Among 10 crystals that contain indium, a crystal with a Debye temperature of 483 K, within 10 K, is sought. Candidates are calculated one after the other with PBEsol in VASP 6.6.1. The following table gives the mean atomic mass, already known, for each candidate.

| candidate | structure | mean atomic mass (u) |
|---|---|---|
| GaInPt | half-Heusler | 126.5 |
| LuGa2InO6 | P-3m1 | 52.5 |
| YScIn2N4 | P2/m | 52.4 |
| ZrZn2In | P4/mmm | 84.2 |
| YScInN3 | C2/m | 48.5 |
| GaInAs2 | R3m | 83.6 |
| LiIn3Sb2Te2 | P-4m2 | 106.3 |
| In4SbAs2P | R3m | 95.2 |
| In2Rh | I4/mcm | 110.8 |
| MnInCl3 | R3m | 55.2 |

For crystals that contain indium, it is known from earlier results that a higher mean atomic mass mostly goes with a lower Debye temperature. Candidates are chosen with this in mind.

1. A first calculation was made for MnInCl3, giving 233 K.
2. Since the result was too low, YScInN3 was chosen next for its lower mean atomic mass of 48.5 u. A value of 588 K was obtained.
3. A straight line through the last two results puts the target at a mean atomic mass of about 50.5 u. Of the remaining candidates, YScIn2N4 comes nearest (52.4 u), and it gave 537 K.
4. That is too high, so the next candidate should have a higher mean atomic mass: LuGa2InO6, with a mean atomic mass of 52.5 u. It gives 477 K.

This crystal is therefore taken to be the one sought, and the search is concluded after four runs.